### Searching among films with (0001) faces for a target ionisation energy

Among 9 films with (0001) faces, we look for an ionisation energy of 8.2 eV, allowing a tolerance of 0.2 eV. The ionisation energy is computed with PW91 in VASP 6.6.1, one candidate at a time. Relaxation of the crystal structures had been carried out earlier, with PBEsol.

Earlier calculations provide the band gap for every candidate. These values are collected below.

```
candidate         crystal structure                    film  band gap (eV)
TiZnO3(0001)                    R-3                   9.2 Å          3.110
Si(0001)                   P6_3/mmc         9.5 Å, H-capped          0.881
Ba9Al2GaN9(0001)                  –  8 Å, Al at the surface          0.669
Sc2O3(0001)                   P-3m1                   5.5 Å          3.973
Si3N4(0001)                  P6_3/m                   7.3 Å          1.916
Ba9Sc2GaN9(0001)                  –  8 Å, Sc at the surface          0.391
SiO2(0001)                   P3_121                   5.5 Å          3.446
Ba9GaIn2N9(0001)                  –  8 Å, In at the surface          0.665
Ba3GaN3(0001)                     –  8 Å, Ga at the surface          0.635
```

In films with (0001) faces, as earlier results show, those with a larger band gap mostly also have a higher ionisation energy. The search is directed accordingly.

1. The search begins with Ba9GaIn2N9(0001). Its ionisation energy is 3.1 eV.
2. The value falls short of the target, so we turn to a larger band gap and calculate SiO2(0001) (3.446 eV), which yields 8.3 eV.

No further crystals need to be examined, since this one meets the target within the tolerance.